The target is a maximum zone-centre phonon frequency without LO shift of 185.3 cm⁻¹ ± 10.0 cm⁻¹. Among 16 crystals of space group P4/mmm, candidates are calculated one by one using PBEsol (CP2K). Previously calculated bulk moduli for all candidates are as follows.

| candidate | bulk modulus (GPa) |
|---|---|
| HfZn2Ge | 109 |
| CuGeTeSe | 71 |
| GeSnS2 | 63 |
| PtGeTeSe | 96 |
| Sn2SN | 76 |
| HfTiC2 | 255 |
| TaNbRu2 | 255 |
| BaTaPO2 | 140 |
| Al2NiRu | 188 |
| NiRuSi4 | 167 |
| NiIrSi4 | 178 |
| FeNiSi4 | 180 |
| AuPd2Sn | 160 |
| TiNiSi2 | 167 |
| ScInN2 | 192 |
| Al2SbAs | 71 |

Among crystals of space group P4/mmm, previous calculations indicate that those with a higher bulk modulus mostly have a higher maximum zone-centre phonon frequency without LO shift, which is used to select the next candidate.

For FeNiSi4, the first candidate, the calculated maximum zone-centre phonon frequency without LO shift is 399.4 cm⁻¹. Since the result is too high, the next candidate has a lower bulk modulus. PtGeTeSe, with 96 GPa, gives 191.3 cm⁻¹. The target of 185.3 cm⁻¹ is met by PtGeTeSe, with 191.3 cm⁻¹, after two runs in total.